**Which pressure gives MgB2 (P6/mmm) the wanted Fermi velocity?**

For MgB2 (P6/mmm), the task is to find the pressure at which the Fermi velocity comes to 8.532 ×10⁵ m/s, give or take 0.020 ×10⁵ m/s. The runs were done with PBE in FLEUR. For the crystal structures, a relaxation with another method, PBEsol, was done first. Since the calculations can only be done at 0, 5, 10 and 20 GPa, the question really comes down to which of these settings gets closest.

A first run at 0 GPa gives 8.344 ×10⁵ m/s. Starting at an extreme setting has a useful consequence here: the value was too low, so every remaining candidate lies on the same side. The next run used 5 GPa and returned 8.442 ×10⁵ m/s.

A straight line through the last two runs reaches the target at about 9.6 GPa. The nearest setting available is 10 GPa, which gives 8.537 ×10⁵ m/s. That is close enough to 8.532 ×10⁵ m/s, so no further runs were needed.